The aim is to find the biaxial strain in the (001) plane at which the volume per atom of Hf3Nb5C2N6 (Amm2) equals 11.599 Å³ to within 0.020 Å³. Calculations were performed with PBE in VASP 6.6.1. Within this data set, the setting takes the values -1, 0, +1 and +2 % only.

The search starts at 0 %, with a result of 11.315 Å³. Because stretching a crystal usually gives it more volume and the present value is too low, setting +1 % was taken next. It gave 11.452 Å³.

Drawing a straight line through the last two points places the target at about +2.1 %. The run at +2 %, the nearest available setting, gives 11.588 Å³. This value lies within the tolerance of the target, and the search stops here.